## Finding the biaxial strain in the (001) plane that gives LaMnCo (Imma) a chosen strain normal to the plane

At which biaxial strain in the (001) plane does LaMnCo (Imma) reach a strain normal to the plane of 3.4 %, within 0.4 %? We answer this with PET-OMat-S calculations in UPET. The available settings are -3, -1.5, +1.5 and +3 %, and runs are limited to these.

A first run at +1.5 % returns -2.3 %. Next comes -3 %, chosen because a crystal that is stretched in a plane usually gets thinner across it and the value so far is too low. This run gives 3.3 %. This lies within the tolerance of the target, so the search ends after two runs.